# Search over biaxial strain in the (001) plane for a target mean nearest-neighbour distance of WMo3Te5Se3 (Pm)

Calculations with r2SCAN+D3(BJ) in VASP are used to find the biaxial strain in the (001) plane at which the mean nearest-neighbour distance of WMo3Te5Se3 (Pm) comes to 2.6361 Å, within 0.0020 Å. For this question, results can be obtained at -3, -1.5, 0, +1.5 and +3 % only.

A first run was made at 0 %, giving 2.6547 Å. With the value so far being too high, the search is moved towards −1.5 %, because stretching a crystal usually moves its atoms apart. This run gives 2.6451 Å. According to a straight line through the last two points, the target lies at about −2.9 %. A run at the nearest setting, −3 %, yielded 2.6362 Å. The value is accepted, since it falls within the tolerance of the target. The search ends after three runs.